This example shows how to search 8 crystals of space group P-4m2 for a band gap of 0.97 eV, to within 0.04 eV, by calculating the band gap of one candidate at a time with PBEsol in Elk 10.4.9. The crystal structures used here had already been relaxed with PBE, which is a different method. For every candidate we already know the mean atomic mass, as shown in the following table.

| candidate | mean atomic mass (u) |
|---|---|
| GaInP2 | 61.6 |
| GaInN2 | 53.1 |
| Zn2SeS | 60.4 |
| GaInSb2 | 107.0 |
| AlInAs2 | 72.9 |
| InAlN2 | 42.5 |
| HgCdSe2 | 117.7 |
| GaInAs2 | 83.6 |

Earlier results for crystals of space group P-4m2 show that those with a higher mean atomic mass mostly have a smaller band gap. We use this to guide our choice.

The first candidate is GaInAs2. Its band gap comes out as 0.00 eV. Too low. Following the rule of thumb, we move to a lower mean atomic mass and try InAlN2 (42.5 u), which gives 0.98 eV. The result is near enough to 0.97 eV, and this crystal is the one we wanted.